MACE-MPA-0 calculations in MACE 0.3.16 are used to find the strain along [110] under uniaxial stress at which the volume per atom of Mg2SeS (P4/mmm) equals 19.475 Å³ to within 0.020 Å³. Runs are available at -1.5, -0.75, 0, +0.75 and +1.5 % and at no other settings.

Starting at 0 %, we get a result of 19.315 Å³. The value obtained so far is too low. Since stretching a crystal usually gives it more volume, the next run uses +0.75 %, which gives 19.393 Å³.

Drawing a straight line through the last two points puts the target near +1.54 %. We run the closest available setting, +1.5 %, and obtain 19.474 Å³. This is within the tolerance, so the search is complete.